Finding the biaxial strain in the (001) plane at which Ga5Sb2As3 (Cm) reaches a target band gap

Calculations with PBE in SIESTA are used to locate the biaxial strain in the (001) plane at which Ga5Sb2As3 (Cm) has a band gap of 0.253 eV, within 0.004 eV. The geometries had been optimized with PBEsol prior to the calculations reported here. Calculations are available only at -3.6, -2.4, -1.2 and 0 %.

The search starts at 0 %, where the result is 0.155 eV. A value that is too low at the extreme setting of the range leaves only one direction open. The search continued with -1.2 % and obtained 0.207 eV. From a linear estimate through the last two points, the target lies at about -2.3 %. The next run therefore uses -2.4 % and gives 0.241 eV. Since the last step did not go far enough, the setting is advanced to -3.6 %, which yields 0.252 eV. The target of 0.253 eV is met at -3.6 %, where the value is 0.252 eV. The search required four runs.